At which strain along [001] under uniaxial stress does the minimum direct gap of AlAs (zinc blende) come to 1.82 eV, within 0.01 eV? Runs with PBEsol in VASP were made to find out. The set of settings was fixed in advance at 0, +1.5, +3 and +4.5 %, so runs could be made at these values only.

The first run, at +4.5 %, gave 1.64 eV. With the first run already at the end of the available settings and its result too low, only one side was left to search. The run at +3 % followed and gave 1.74 eV.

A straight line through the last two runs reached the target at about +1.8 %. The nearest setting available, +1.5 %, gave 1.82 eV. The result fell within the tolerance, and no further runs were needed.